The aim is to find the share of Te replaced by Se at which Cd5HgTe3S3 (Pm) has a mean nearest-neighbour distance of 2.639 Å, to within 0.002 Å. The runs use PBE in GPAW 26.7.0. The available settings are 0, 33.3, 66.7 and 100 %, and no others.

The search begins at 66.7 %, with a result of 2.608 Å. The value is below the target. To see which way the setting acts, we try 0 % and get 2.640 Å. This meets the target, and we stop. By interpolation between the runs, the exact target of 2.639 Å would lie at about 2.1 %.